Finding the biaxial strain in the (001) plane at which TlAuSe2 (I-4m2) reaches a target density

Exercise: at which biaxial strain in the (001) plane does the density of TlAuSe2 (I-4m2) reach 8.640 g/cm³, within 0.005 g/cm³? Calculations with optB88-vdW in CP2K answer this. The available settings are limited to -1, -0.5, 0, +0.5 and +1 %.

We begin at +1 % and obtain 8.623 g/cm³. So far the result is too low, and stretching a crystal usually lowers its density. This points to +0.5 %, which gives 8.643 g/cm³. The result meets the target 8.640 g/cm³ within the tolerance, so no further run is needed. Exactly 8.640 g/cm³ would lie at about +0.575 %, by interpolation between the runs.